Matching a wanted band gap among crystals that contain gallium

We have 11 crystals that contain gallium and want one with a band gap of 3.256 eV, give or take 0.200 eV. Each candidate gets its own HSE06+D3(BJ)-ATM calculation in the unnamed code. All calculations start from crystal structures that r2SCAN has already relaxed.

Below, each candidate appears with its known mean atomic mass.

| candidate | structure | mean atomic mass (u) |
|---|---|---|
| AlGaIn2Sb3As | Cm | 95.82 |
| GaInS3 | R32 | 56.14 |
| GaInTe3 | R32 | 113.47 |
| GaInO3 | R32 | 46.51 |
| GaInSe3 | R32 | 84.29 |
| GaAl3N4 | Pm | 25.84 |
| NaMgGaO3 | C2/c | 27.50 |
| GaInO3 | C2/m | 46.51 |
| Al5GaAs6 | Pmm2 | 54.51 |
| AlGaIn2AsP3 | Cm | 61.77 |
| Al10GaInAs12 | Amm2 | 56.39 |

The search draws on a trend in earlier results for crystals that contain gallium. Those with a higher mean atomic mass mostly show a smaller band gap.

We begin with GaInTe3, which gives 0.000 eV.

Too low. We turn to Al10GaInAs12, whose mean atomic mass is lower at 56.39 u, and obtain 2.018 eV.

To raise the value, we try NaMgGaO3, with a mean atomic mass of 27.50 u, which is lower. It returns 3.978 eV.

To bring the value down, we try GaInO3 (R32), with a mean atomic mass of 46.51 u, which is higher. It returns 3.370 eV.

This crystal fits the target, and the search finishes after four runs.